Finding a crystal with a given Grüneisen parameter among crystals that contain aluminium

PBEsol calculations in Quantum ESPRESSO, done one candidate at a time, are used to find which of 12 crystals that contain aluminium has a Grüneisen parameter within 0.060 of 0.430.

The following table collects the bulk modulus of the candidates, as obtained in earlier calculations.

| candidate | structure | bulk modulus (GPa) |
|---|---|---|
| AlCo | CsCl type | 195.9 |
| AlRh | NiAs type | 189.1 |
| Al4PN3 | P-43m | 155.3 |
| Al4RuOs | Cmmm | 188.2 |
| Al2GaN3 | P3m1 | 200.4 |
| Al2PN | P3m1 | 116.8 |
| Al4C3 | R-3m | 165.6 |
| TiAl3 | I4/mmm | 111.7 |
| AlCu3 | Fm-3m | 156.6 |
| AlCuRh2 | P4/mmm | 218.5 |
| Al2AsP | I-42d | 79.4 |
| AlInP2 | P3m1 | 75.8 |

We can use a trend from earlier results for crystals that contain aluminium: those with a higher bulk modulus mostly show a larger Grüneisen parameter.

Starting with AlCo, we obtain 1.666. The value is too high. TiAl3, whose bulk modulus is lower at 111.7 GPa, comes next and gives 1.507. Since the result is above the target, the next candidate should have a lower bulk modulus. We choose AlInP2 (75.8 GPa), which gives 0.482. The result is within the tolerance, so this is the crystal we were looking for.